This section determines, by PBEsol calculations in VASP 6.6.1, the share of Ni replaced by Ag that brings the Debye temperature of MgNiSb (half-Heusler) to 334.2 K within 2.0 K. Calculations are available only at the following settings: 0, 25, 50 and 100 %.

Run 1: at 0 %, result 341.1 K.

An extreme setting was used first and gave a value above the target. The search is thus confined to the settings on the opposite side, of which 25 % is taken next. It yields 329.0 K. None of the available settings gives a result within the tolerance of the target value. The results for 0 % and 25 %, which are neighbours, enclose 334.2 K. The closer one belongs to 25 % and amounts to 329.0 K. Linear interpolation places the target at about 14 %.